Finding the pressure that gives AlGa7N8 (Cm) the wanted mean nearest-neighbour distance

For AlGa7N8 (Cm) we search for the pressure that gives a mean nearest-neighbour distance of 1.9199 Å within 0.0010 Å. Each run is an r2SCAN calculation in VASP. Calculations can be done at 0, 2, 4, 6 and 8 GPa, and at no other setting.

The first run, at 0 GPa, gives 1.9327 Å.

The current result is too high. It helps to recall that pressure usually brings the atoms closer together. Following that, we moved to 2 GPa, with a result of 1.9265 Å.

Fitting a straight line to the last two runs gives an estimate of about 4.1 GPa. We take 4 GPa, as close as we can get, and obtain 1.9204 Å.

The result lies within the tolerance, and we stop the search at this point.